**Finding a target effective hole mass among crystals that contain lead**

This search goes through 13 crystals that contain lead, calculating the effective hole mass of each in turn with r2SCAN in GPAW 26.7.0, until one reaches 0.523 mₑ within 0.080 mₑ. Listed below is the band gap for each candidate, taken from earlier calculations.

```
candidate   structure  band gap (eV)
ZrGe5Pb4          I-4            0.4
HgPbS2           P3m1            1.0
MgPb4Se2S3         Cm            0.9
PbSO3          P2_1/m            3.7
Pb2O3          P2_1/c            1.4
PbSe        rock salt            0.6
Ge6SnPbTe8         Cm            0.6
ZrSnPb2O6        P4mm            2.8
MgPbTeSe          R3m            0.8
Sr2HfPbO6       Fm-3m            3.3
Ag2SnPbO4       P-6m2            0.4
Hg2PbTe2Se         Cm            0.7
Nb2Pb3O8           C2            3.4
```

The choice is guided by earlier results for crystals that contain lead: where the band gap is larger, the effective hole mass is mostly larger too.

1. With Nb2Pb3O8 as the starting point, the result is 1.201 mₑ.
2. Since the result exceeds the target, ZrSnPb2O6 follows, with a smaller band gap of 2.8 eV, and yields 0.985 mₑ.
3. From the last two results, a straight line points to a band gap near 1.5 eV. Running Pb2O3, at 1.4 eV, gives 2.217 mₑ.
4. Against expectation, Pb2O3 lands further from the target. Clearly band gap alone does not decide, and the search continues. With the value too high, ZrGe5Pb4 is tried next for its smaller band gap of 0.4 eV. Result: 0.539 mₑ.

The search ends here, after four runs: this crystal meets the target, 0.523 mₑ.